Search log for Cu2AuSn3 (Cm): which biaxial strain in the (001) plane gives a volume per atom of 19.442 Å³, with a tolerance of 0.030 Å³? Each point is an r2SCAN+D3(BJ) calculation in the unnamed code. Only -1.5, -0.75, 0, +0.75 and +1.5 % are available as settings for the runs.

First run at 0 %: 19.704 Å³. With the value too high and the fact that stretching a crystal usually gives it more volume, -0.75 % is the next setting to run. It yields 19.569 Å³. From the last two runs, a linear estimate gives roughly -1.46 %. The closest setting that can be run is -1.5 %, and it yields 19.426 Å³. This meets the tolerance. Search finished.

Every run mentioned above appears in the table below, in run order.

| strain (%) | volume per atom (Å³) |
|---|---|
| 0 | 19.704 |
| -0.75 | 19.569 |
| -1.5 | 19.426 |